One candidate at a time, PET-OMat-S+D3(BJ) calculations in UPET 0.3.1 give the surface energy of 10 films that contain indium until one reaches 3.236 J/m², within 0.080 J/m².

The mean nearest-neighbour distance of every candidate is known from earlier calculations and listed below.

```
candidate,crystal structure,film,mean nearest-neighbour distance (Å)
In3As2P(11-20),P3m1,6.5 Å,2.600
ScInN2(100),C2/m,14.5 Å,2.209
Ga2In3P5(100),C2,13.5 Å,2.432
In2Ge2O7(110),C2/m,16.0 Å,1.837
In2GeTe(110),I-42d,4.5 Å,2.717
GaIn2Sb3(100),I-4m2,4.5 Å,2.743
Al2GaInS6(010),Cm,5.5 Å,2.260
GaInAg2Se4(100),I-4,12.0 Å,2.473
AlInAsP(11-20),R3m,6.1 Å,2.433
Sc2InN3(10-10),P-3m1,11.1 Å,2.131
```

In earlier results on films that contain indium, mean nearest-neighbour distances and surface energies mostly move in opposite directions: a larger mean nearest-neighbour distance, a lower surface energy. That guides the choice.

A first run on AlInAsP(11-20) returns a surface energy of 0.812 J/m².

Too low. A crystal with a smaller mean nearest-neighbour distance comes next: Sc2InN3(10-10), at 2.131 Å. It gives 3.201 J/m².

Done in two runs: this crystal is the one that was looked for.